## Setting the pressure for a given lattice parameter a of Al3Cu2Pt (Fmm2)

This page records a search for the pressure that gives Al3Cu2Pt (Fmm2) a lattice parameter a of 4.789 Å, within 0.004 Å. All runs were made with EAM in LAMMPS. Runs can be performed at the following settings only: 0, 1.5, 3 and 4.5 GPa.

First, 1.5 GPa is tried. This gives 4.833 Å. Because pressure usually shortens the lattice parameters, a value that is too high indicates on which side the next setting should lie. The setting 4.5 GPa was taken and yielded 4.792 Å. The target of 4.789 Å is reached within the tolerance. No further settings were tried.